# Finding the pressure that gives Ti7C2N5 (C2/m) a chosen volume per atom

For Ti7C2N5 (C2/m), we search for the pressure that brings the volume per atom to 9.004 Å³, accepting any result within 0.020 Å³. All runs use LDA in SIESTA 5.4.2. Runs are available at 0, 4, 8 and 12 GPa and at no other settings.

We begin at 4 GPa and obtain 9.207 Å³.
The value obtained so far is too high. Since pressure lowers the volume per atom, the next run uses 12 GPa, which gives 8.990 Å³.
The result is close enough to the target of 9.004 Å³, and no further runs are needed.
An interpolation between the runs suggests that the value would be exactly 9.004 Å³ at about 11.48 GPa.